Out of 12 point defects in crystals that contain tantalum we seek one whose change in volume per atom is 1.0 % to within 0.2 %, computing the change in volume per atom for one candidate at a time with PBE+D3(BJ) in VASP. The distance to the site's neighbours of each candidate is known from earlier calculations and is listed in the table below.

```
candidate,crystal structure,defect,mean distance to neighbours (Å)
Ta2W2TeSe7,P3m1,"I-doped, cell of 36 atoms",2.77
TaMoTeS3,P3m1,"Bi-doped, cell of 24 atoms",2.69
TaSbSe2S2,P-6m2,12.5% I,3.13
ScTaTe2Se2,P3m1,25% Bi,3.11
ZrTaSe4,C2/c,16.7% Al,2.55
TaMoTe2S2,P-6m2,"W-doped, cell of 24 atoms",2.43
Ta2TeSe3,P3m1,"Bi-doped, cell of 36 atoms",2.93
TaTeS,P-6m2,12.5% N,2.04
TaS2,R-3m,"Se-doped, cell of 24 atoms",2.59
Ta2PdS6,C2/m,"P-doped, cell of 27 atoms",2.52
TaW2MoSe8,P3m1,25% Bi,2.92
TaNbSe3S,P3m1,"Te-doped, cell of 36 atoms",2.79
```

Earlier results for point defects in crystals that contain tantalum show that those with a larger distance to the site's neighbours mostly have a larger change in volume per atom. This guides the choice of the next candidate.

We start with Bi-doped TaMoTeS3. Its change in volume per atom comes out as 4.6 %. The result lies above the target, which points to a smaller distance to the site's neighbours. The next candidate is TaTeS with 12.5% N, with 2.04 Å, and it gives -1.3 %. The value is too low. We move to a larger distance to the site's neighbours and take W-doped TaMoTe2S2 (2.43 Å), which gives 0.2 %. A straight line through the last two results puts the target at a distance to the site's neighbours of about 2.64 Å. Of the remaining candidates, Se-doped TaS2 comes nearest (2.59 Å), and it gives 0.9 %. With this the search is complete. This crystal meets the target of 1.0 % within the tolerance.